# A crystal with a chosen work function among films that contain aluminium

There are 9 films that contain aluminium to choose from. We want one with a work function of 4.884 eV, give or take 0.030 eV. We calculate one candidate at a time with PBEsol in VASP. Below is the mean nearest-neighbour distance of each candidate. These numbers are from earlier calculations.

\begin{tabular}{lrrr}
\hline
candidate & crystal structure & film & mean nearest-neighbour distance (Å) \\
\hline
Cr2Al(110) & – & 8 Å, Al at the surface & 2.326 \\
Al7Ag2(311) & – & 11 Å, Ag at the surface & 2.712 \\
Al2CoRu2(001) & – & 14 Å, Co at the surface & 2.500 \\
Al5Cu(100) & Cmmm & 5.9 Å & 2.703 \\
ZnAl2(10-10) & CdI2 type & 14.5 Å & 2.704 \\
Al3Ag(010) & R-3m & 7.2 Å & 2.748 \\
MgAlPt2(001) & – & 10 Å, Mg at the surface & 2.552 \\
AlAuSn2(11-20) & P-3m1 & 4.5 Å & 2.660 \\
AlRu2Ge2(001) & – & 7 Å, Ge at the surface & 2.570 \\
\hline
\end{tabular}

Among films that contain aluminium, a larger mean nearest-neighbour distance mostly goes with a smaller work function. This is known from earlier results. It guided my choice.

For Al3Ag(010), the first candidate, we get 4.152 eV.

Since the result is too low, we look for a smaller mean nearest-neighbour distance. Al2CoRu2(001) has 2.500 Å. Its result is 4.667 eV.

The value is too low, so the next crystal needs a smaller mean nearest-neighbour distance. We try Cr2Al(110) (2.326 Å) and get 4.959 eV.

The closest result was Cr2Al(110)'s, at 4.959 eV. It is still outside the range where the wanted crystal should be. That range is 2.326 Å to 2.500 Å for the mean nearest-neighbour distance, based on the results so far and the search rule. No untried candidate falls inside it, so the search ends here.